### Searching crystals of space group I-4m2 that contain phosphorus for a given elastic constant C13

The question is which of 8 crystals of space group I-4m2 that contain phosphorus has an elastic constant C13 of 53 GPa, within 1 GPa. The elastic constant C13 is calculated for one candidate at a time with PBE in Quantum ESPRESSO 7.5.

Earlier calculations give the volume per atom for every candidate, listed below.

| candidate | volume per atom (Å³) |
|---|---|
| In3As2P | 28.5 |
| Al3As2P | 22.6 |
| AlGa2P3 | 20.9 |
| AlGa2As2P | 22.7 |
| Al2GaAs2P | 22.6 |
| B3PN2 | 7.7 |
| AlIn2As2P | 26.4 |
| In3SbP2 | 29.5 |

In crystals of space group I-4m2 that contain phosphorus, the volume per atom and elastic constant C13 have tended to move in opposite directions in earlier results: a larger volume per atom mostly means a lower elastic constant C13. That guides the search. I started with In3SbP2, whose elastic constant C13 comes out as 39 GPa. That falls short, so the next candidate is AlIn2As2P, with a smaller volume per atom of 26.4 Å³. Its result is 44 GPa. A straight line through the last two results puts the target at a volume per atom of about 20.8 Å³. Of the remaining candidates, AlGa2P3 is closest, at 20.9 Å³, and it gives 55 GPa. The value is above the target. A crystal with a larger volume per atom is needed, so I took Al3As2P (volume per atom of 22.6 Å³), and it gives 53 GPa. So this is the one, and the search ends after four runs.